## A target band gap among crystals of space group R3

The question here is which of 12 crystals of space group R3 has a band gap of 3.737 eV, within 0.200 eV. We calculate the band gap for one candidate at a time, using PBEsol in SIESTA 5.4.2. Structural relaxation was done beforehand with r2SCAN.

The mean atomic mass is known beforehand for all candidates and is given in the following table.

| candidate | mean atomic mass (u) |
|---|---|
| TaWMoAs3 | 114.3 |
| TiRu2BiO6 | 55.5 |
| BaSrScNbO6 | 45.9 |
| ScMnFeBiO6 | 46.1 |
| Al3GaO6 | 24.7 |
| Ta3Nb3AlPt | 130.5 |
| TaWMoP3 | 92.3 |
| TiCo2SnO6 | 38.0 |
| Sc3GaO6 | 30.1 |
| AlGa3O6 | 33.2 |
| YAlGaInO6 | 39.6 |
| NaTi2BiO6 | 42.4 |

In crystals of space group R3, as earlier results show, the band gap mostly decreases as the mean atomic mass becomes higher. This served as our guide in the search.

We start with ScMnFeBiO6, which gives 0.000 eV.

To bring the value up, we take Al3GaO6, which has a lower mean atomic mass (24.7 u). This gives 4.876 eV.

A straight-line estimate through the latest two results gives a mean atomic mass of about 29.7 u. Of the candidates not yet calculated, Sc3GaO6 lies nearest, at 30.1 u, and yields 4.211 eV.

Too high, so we move to a higher mean atomic mass. The candidate TiCo2SnO6 has 38.0 u and gives 0.000 eV.

The next candidate is chosen with a straight line through the last two results, which meets the target at a mean atomic mass of about 31.0 u. This is closest to AlGa3O6 (33.2 u), which gives 3.364 eV.

It is worth recording how this search ended. The runs completed so far, read alongside the search rule, indicate that the crystal we are looking for should have a mean atomic mass between 30.1 u and 33.2 u. None of the remaining candidates lies in that window, so the search closes without a result. Of the crystals computed, AlGa3O6 came closest, with 3.364 eV.